The aim is the biaxial strain in the (001) plane at which TaTlCu2S4 (Ama2) has a density of 6.29 g/cm³ (tolerance 0.02 g/cm³). Runs were done with PBEsol in SIESTA. There are no runs outside -2.4, -1.2, 0, +1.2 and +2.4 %, so intermediate settings cannot be checked.

Starting at +1.2 % gives 5.94 g/cm³. The value so far is too low. Since stretching a crystal usually lowers its density, the next setting to try is −1.2 %, which gives 6.18 g/cm³. Fitting a line through the last two results puts the target near −2.3 %. I ran the nearest setting, −2.4 %: 6.30 g/cm³. The target was 6.29 g/cm³, and this result is within the tolerance, which ends the search.

The full list of runs, in order of execution:

| strain (%) | density (g/cm³) |
|---|---|
| 1.2 | 5.94 |
| −1.2 | 6.18 |
| −2.4 | 6.30 |